### Locating the biaxial strain in its plane that yields a desired work function for TiSnSe4 (single layer)

We determine the biaxial strain in its plane at which TiSnSe4 (single layer) attains a work function of 5.864 eV to within 0.010 eV, using PBE in VASP. The accessible settings are restricted to -1.5, -0.75, 0, +0.75 and +1.5 %.

We start at 0 % and obtain 5.808 eV. With the result below the target and only one point available, a run at -1.5 % tests the direction. It returns 5.666 eV. From a straight line through the last two runs, the target lies near +0.59 %. Running at the nearest setting, +0.75 %, yields 5.868 eV. The result is close enough to the target of 5.864 eV, so no further runs are needed.